Finding the strain along [001] under uniaxial stress at which Ga2PN (Cm) reached a chosen volume per atom

For Ga2PN (Cm), we looked for the strain along [001] under uniaxial stress at which the volume per atom was 15.451 Å³, give or take 0.006 Å³. We ran PBEsol in VASP at one setting after another. We restricted ourselves to 0, +0.5, +1 and +1.5 %, because no calculations could be carried out at any other setting.

Our first run was at 0 %. It gave 15.368 Å³. At this point the value was too low. We knew that stretching a crystal usually gives it more volume, so we chose +0.5 % as the next setting, on the side that this pointed to. It gave 15.408 Å³.

The last two runs defined a straight line, which met the target at about +1.04 %. We chose +1 % as the nearest setting, and it gave 15.448 Å³. That was close enough, and the search ended here.